# Which of the tantalum-doped crystals has the substitution energy we want

We're looking through 12 tantalum-doped crystals for a substitution energy of 1.190 eV, with a tolerance of 0.070 eV. The substitution energy of each candidate is calculated with PBEsol in Quantum ESPRESSO as we go.

The table below lists the change in volume per atom of each candidate, known from earlier calculations.

| candidate | crystal structure | defect | change in volume (%) |
|---|---|---|---|
| HfNbN2 | P-6m2 | Ta-doped, cell of 36 atoms | -0.49 |
| NbPO5 | P4/nmm | Ta-doped, cell of 28 atoms | -0.49 |
| NbB2 | P6/mmm | Ta-doped, +1.2% biaxial strain in the (0001) plane, cell of 24 atoms | -0.03 |
| Zr3NbC4 | R-3m | Ta-doped, cell of 32 atoms | -1.04 |
| Nb3Al | Pm-3n | Ta-doped, cell of 32 atoms | 0.05 |
| Zr3VC4 | Pm-3m | Ta-doped, cell of 32 atoms | 0.84 |
| TiMo7 | Cmmm | Ta-doped, cell of 32 atoms | 0.49 |
| TiWSi4 | F222 | Ta-doped, cell of 36 atoms | 0.45 |
| ZrNbO4 | P-4m2 | Ta-doped, cell of 24 atoms | -0.44 |
| W3Mo4 | R3m | Ta-doped, cell of 28 atoms | 0.34 |
| MgMoO4 | P2/c | Ta-doped, cell of 24 atoms | 1.35 |
| HfWO5 | Cc | Ta-doped, cell of 28 atoms | 0.22 |

Earlier results for tantalum-doped crystals show that those with a larger change in volume per atom mostly have a lower substitution energy, so we use that to choose. We start with Ta-doped W3Mo4, whose substitution energy comes out as -0.492 eV. The result lies below the target. The next candidate therefore has a smaller change in volume per atom, namely Ta-doped HfNbN2 at -0.49 %, and gives 1.175 eV. That matches 1.190 eV, so the search ends here after two runs.